For BeBr2 (Ibam), we look for the share of Br replaced by Se at which the maximum gap near the Fermi level equals 3.442 eV within 0.080 eV. Each run uses rev-vdW-DF2 in VASP. The setting must come from the list 0, 5, 12.5 and 25 %, as these are the only values at which a run is possible.

A first calculation at 5 % returns 3.913 eV. The value exceeds the target, and one point alone gives no direction. We therefore run at 25 % and find 3.439 eV. Here the result reaches the target of 3.442 eV within the tolerance, and the search ends. An interpolation between the runs puts the exact value of 3.442 eV near 24.87 %.